### A target density of states near the Fermi level among crystals that contain europium

The search covers 10 crystals that contain europium. Target: a density of states near the Fermi level of 1.584 states/eV per atom, within 0.040 states/eV per atom. Each candidate is calculated in turn, with WC in FLEUR. Before these calculations, each structure was relaxed with PBEsol.

For every candidate, the mean atomic mass is already known:

```
candidate,structure,mean atomic mass (u)
EuMn2P2,P-3m1,64.8
EuZn2BiP,P3m1,104.5
Eu2AlPd2,Fdd2,108.7
EuB6,Pm-3m,31.0
EuZn2AsP,P3m1,77.7
EuZn2Sb2,P-3m1,105.2
EuAl2Si2,P-3m1,52.4
Eu2TeS,P4/mmm,115.9
EuSe,rock salt,115.5
EuO,rock salt,84.0
```

Earlier results for crystals that contain europium show a trend. Those with a higher mean atomic mass mostly have a higher density of states near the Fermi level. This guides the choice.

The first candidate is EuMn2P2. Its density of states near the Fermi level comes out at 0.842 states/eV per atom. That is too low. The next candidate has a higher mean atomic mass: EuZn2Sb2, at 105.2 u. It gives 0.799 states/eV per atom. The rule of thumb fails for EuZn2Sb2. The result moved away from the target. The mean atomic mass is only a partial guide. Since we fell short, the next choice is EuSe, with a higher mean atomic mass of 115.5 u. Its result is 1.720 states/eV per atom. That is too high. The next candidate has a lower mean atomic mass: Eu2AlPd2, at 108.7 u. It gives 1.593 states/eV per atom. This is the crystal sought. The search ends after four runs.